The question is which of 13 crystals that contain silicon has an elastic constant C11 of 211 GPa, within 10 GPa. The elastic constant C11 is calculated with MACE-MPA-0 in MACE 0.3.16, one candidate at a time. Here are the volumes per atom of the candidates, taken from calculations done before:

| candidate | volume per atom (Å³) |
|---|---|
| CuSiAsS (R3m) | 19.43 |
| Co2PtRuSi8 (P4/mmm) | 14.23 |
| Hf3Si3N8 (R-3m) | 10.95 |
| Si9C (I-4m2) | 18.13 |
| Si2Ge (I-4m2) | 21.27 |
| Pt3Ir5Si4 (P3m1) | 15.00 |
| Co2NiRuSi8 (R3m) | 13.61 |
| TaCr3Si4 (R3) | 13.49 |
| Fe2PtSi (F-43m) | 12.87 |
| Zr2Ti2SiGe (P4mm) | 18.10 |
| Si2Bi2O (I4/mmm) | 32.21 |
| Ta5Nb5Si6 (I-4) | 15.98 |
| Fe2Co4SiSb (R-3m) | 12.13 |

A rule of thumb from earlier work on crystals that contain silicon: where the volume per atom is larger, the elastic constant C11 is mostly lower. This guides the choice here. The first candidate is Si2Bi2O, and its elastic constant C11 comes out at 49 GPa. Too low. A smaller volume per atom should help, so Si2Ge is next, with a volume per atom of 21.27 Å³, and it gives 147 GPa. A linear estimate from the last two results suggests a volume per atom of about 14.13 Å³. Among those left, Co2PtRuSi8 is closest with 14.23 Å³. Its result is 217 GPa. So this crystal is the one, found after three runs.